**Matching a target Young's modulus within crystals that contain aluminium**

Target: a Young's modulus of 201.85 GPa, within 6.00 GPa. Candidates: 11 crystals that contain aluminium. I calculate them one by one with PET-OMAD-S, in UPET 0.3.1. From previous calculations, the candidates have the following mean nearest-neighbour distances:

```
candidate,structure,mean nearest-neighbour distance (Å)
Al2InAsN2,Imm2,2.05
Li2AlGaTe4,I-4,2.65
Zn2AlAgSe4,I-42m,2.44
Al4SbAs3,I-42m,2.49
AlInS3,P6_3/mmc,2.42
Al3Cu,Cmmm,2.72
YScAl4N6,Cm,1.93
AlIn3N4,P3m1,2.05
ScAl6GaN8,Pm,1.90
AlIn4Sb5,R3m,2.77
Y2Al2SiGe,C2/m,2.74
```

For crystals that contain aluminium, I know from earlier results that the Young's modulus is mostly lower when the mean nearest-neighbour distance is larger. I pick candidates accordingly. I begin with Al4SbAs3 and get a Young's modulus of 88.01 GPa. That is below the target. Next is ScAl6GaN8, with a smaller mean nearest-neighbour distance of 1.90 Å. Result: 249.81 GPa. That is above the target. Next is Al2InAsN2, with a larger mean nearest-neighbour distance of 2.05 Å. Result: 114.26 GPa. Linear estimate: the target lies near a mean nearest-neighbour distance of 1.95 Å. The closest remaining candidate is YScAl4N6 (1.93 Å), which gives 200.89 GPa. This crystal meets the target. Done after four runs.